Here the task is to find, among 8 crystals with the half-Heusler structure, a crystal with a transverse speed of sound of 2.754 km/s, within 0.070 km/s. The transverse speed of sound is calculated in the unnamed code with HSE06, candidate by candidate. The following table gives the known mean atomic mass of every candidate.

\begin{tabular}{lr}
\hline
candidate & mean atomic mass (u) \\
\hline
InNiSn & 97.4 \\
InCuSn & 99.0 \\
TiNiGe & 59.7 \\
CoPtSi & 94.0 \\
ZrNiGe & 74.2 \\
TiPtGe & 105.2 \\
InAuSn & 143.5 \\
PtRhSi & 108.7 \\
\hline
\end{tabular}

Among crystals with the half-Heusler structure, a higher mean atomic mass has mostly gone together with a lower transverse speed of sound in earlier results, and the choice of candidates follows this trend. The search starts with ZrNiGe, which gives 3.501 km/s. Too high a result calls for a higher mean atomic mass. The choice falls on InNiSn, whose mean atomic mass is 97.4 u, and it gives 2.317 km/s. The last two results, joined by a straight line, point to a mean atomic mass of about 88.8 u. The next candidate is CoPtSi, whose mean atomic mass of 94.0 u comes closest, and it gives 2.745 km/s. It is thus the crystal that was looked for.